Question: at what thickness of a film with (11-20) faces is the surface energy of AlBSbN (R3m) equal to 0.751 J/m², within 0.010 J/m²? Method: PBEsol calculations with GPAW. The choice is limited to 5.1, 6.8, 8.5 and 10.2 Å, the only settings at which runs can be made.

The first run, at 10.2 Å, gives 0.520 J/m². The first result, taken at an end of the range, was too low. That leaves settings on one side only, so we go on with 6.8 Å, which yields 0.611 J/m². Right direction, but not far enough. The next run, at 5.1 Å, gives 0.750 J/m². That is close enough to the target of 0.751 J/m², and we are done after three runs.

For reference, the table gives every run in the order in which it was done.

```
thickness (Å),surface energy (J/m²)
10.2,0.520
6.8,0.611
5.1,0.750
```